# Searching among crystals of space group Cm for a target volume per atom

We search 10 crystals of space group Cm for one whose volume per atom equals 26.570 Å³ within 0.500 Å³. Each candidate requires a calculation with rev-vdW-DF2, carried out in VASP 6.6.1. The following table gives the known mean atomic mass of every candidate.

```
candidate,mean atomic mass (u)
In6Se5S,92.99
GeSnSe2,87.32
W3MoTe4Se4,122.81
Cd3GeO4,59.23
TaW3Se3S5,94.14
BiSb5Te7Se2,124.59
MoSnSe2S2,72.79
Sb2Te2Se,115.54
Ge2Sb4Te7Se,114.61
Hf2MoTe3S3,103.55
```

The choice is guided by earlier results for crystals of space group Cm, which show that those with a higher mean atomic mass mostly have a larger volume per atom.

Starting with MoSnSe2S2, the volume per atom is found to be 21.736 Å³. The value is below the target, which points to a higher mean atomic mass. Accordingly, In6Se5S (mean atomic mass 92.99 u) is calculated and gives 29.346 Å³. According to a straight line through the last two points, the target lies at a mean atomic mass of about 85.62 u. The remaining candidate closest to this is GeSnSe2 (87.32 u), giving 25.406 Å³. The search is therefore concluded without a crystal that meets the target of 26.570 Å³. On the evidence collected and by the search rule, the mean atomic mass of the wanted crystal should lie between 87.32 u and 92.99 u. No candidate that has not yet been computed lies in this range. Of the crystals examined, GeSnSe2 came closest, with 25.406 Å³.